**Which of the crystals of space group Pmn2_1 has the wanted longitudinal speed of sound?**

Using PBE in VASP 6.6.1, we search 10 crystals of space group Pmn2_1 for one with a longitudinal speed of sound of 7.4 km/s, allowing a deviation of 0.2 km/s. Candidates are calculated one at a time.

From earlier calculations, the candidates have the following values of volume per atom.

| candidate | volume per atom (Å³) |
|---|---|
| RuAsP | 15.9 |
| Al2SbAs | 26.7 |
| LiAgH2 | 10.6 |
| Mo2AsP | 15.5 |
| AlHO2 | 7.3 |
| GaAlN2 | 11.2 |
| Al2SeS | 25.4 |
| LiAgCl2 | 24.1 |
| NiRuSi2 | 13.0 |
| InAlN2 | 13.1 |

We can narrow the search with a trend seen in earlier results for crystals of space group Pmn2_1: those with a larger volume per atom mostly have a lower longitudinal speed of sound.

The first candidate is AlHO2, with a longitudinal speed of sound of 9.8 km/s. Since the result is above the target, we look for a larger volume per atom. Mo2AsP, at 15.5 Å³, gives 6.3 km/s. The linear estimate from the last two results is a volume per atom of about 12.9 Å³. The closest remaining candidate is NiRuSi2, with 13.0 Å³, and it yields 7.1 km/s. Drawing a straight line through the previous two points, the target should be near a volume per atom of 12.1 Å³. The nearest remaining candidate is GaAlN2, at 11.2 Å³, which gives 8.5 km/s. The search ends without finding the crystal. As the rule guiding the search and the results so far suggest, its volume per atom should be between 11.2 Å³ and 13.0 Å³. No candidate that has not yet been tried lies in this interval. Of the crystals computed, NiRuSi2 gave the closest value, 7.1 km/s.